Using the unnamed code with r2SCAN, candidates from 9 crystals that contain nitrogen are calculated one by one until the estimated Vickers hardness matches 20.0 GPa within 0.4 GPa.

Earlier calculations give the formation energy of each candidate, listed in the table below.

```
candidate  structure  formation energy (eV/atom)
GaIn3N4         P3m1                      -0.176
AlN         wurtzite                      -1.634
GaN         wurtzite                      -0.654
AlIn3P3N        P3m1                      -0.272
InN         wurtzite                      -0.098
Al2GaN3       Cmc2_1                      -1.303
Ge3N4          I-43d                      -0.106
Ga3InN4         P3m1                      -0.451
AlGaInN3      P6_3mc                      -0.693
```

For crystals that contain nitrogen, the formation energy and the estimated Vickers hardness mostly move in opposite directions in earlier results, with a higher formation energy going with a lower estimated Vickers hardness. The choice below follows this. The search begins with Ge3N4, whose estimated Vickers hardness is 16.9 GPa. Too low. A lower formation energy is needed, so Ga3InN4 (-0.451 eV/atom) is next, giving 13.7 GPa. The result for Ga3InN4 moved away from the target, against the rule of thumb, so formation energy is not all that counts. The search goes on. Since the result is too low, we pick a crystal with a lower formation energy, namely Al2GaN3 (-1.303 eV/atom), and get 19.0 GPa. Drawing a straight line through the last two results gives a formation energy of about -1.464 eV/atom. The closest remaining candidate is AlN, at -1.634 eV/atom, which gives 20.1 GPa. The search among the candidates therefore ends with this crystal, whose result lies within the tolerance.